**Searching among films that contain indium for a prescribed electron affinity**

Calculations with r2SCAN in the unnamed plane-wave code are performed on one candidate at a time to find which of 8 films that contain indium has an electron affinity of 4.14 eV, within 0.02 eV. The geometries used here had been obtained beforehand by relaxation with PBE.

The band gap of each candidate, known from earlier calculations, is listed in the following table.

| candidate | crystal structure | film | band gap (eV) |
|---|---|---|---|
| AlIn2As2N(100) | Imm2 | 3.8 Å | 0.987 |
| Ga2InAs3(010) | Imm2 | 12.5 Å | 0.997 |
| In2SbP(11-20) | P3m1 | 17.8 Å | 0.432 |
| GaIn2Sb2As(010) | Cm | 9.0 Å | 1.090 |
| GaInAsN(11-20) | R3m | 7.4 Å | 0.261 |
| GaIn3N4(010) | Cm | 8.7 Å | 0.733 |
| GaIn4As5(100) | Imm2 | 8.6 Å | 1.141 |
| Ga3InSb4(11-20) | R3m | 11.2 Å | 0.688 |

Among films that contain indium, a larger band gap has been found in earlier results to go mostly with a smaller electron affinity, and the selection was guided accordingly. A value of 4.82 eV is found for the first candidate, GaIn3N4(010). The value is too high, and GaIn4As5(100), having a larger band gap of 1.141 eV, is therefore examined. It gives 4.03 eV. A linear estimate from the two most recent results suggests a band gap of roughly 1.084 eV. The closest candidate left is GaIn2Sb2As(010), at 1.090 eV, which yields 3.85 eV. The result for GaIn2Sb2As(010) moved away from the target, contrary to the rule of thumb, so the band gap alone does not decide the outcome. The search is nevertheless continued. To raise the result, a crystal with a smaller band gap is selected: AlIn2As2N(100) (0.987 eV). Its calculation yields 4.14 eV. This crystal meets the target within the tolerance and is thus the one being looked for.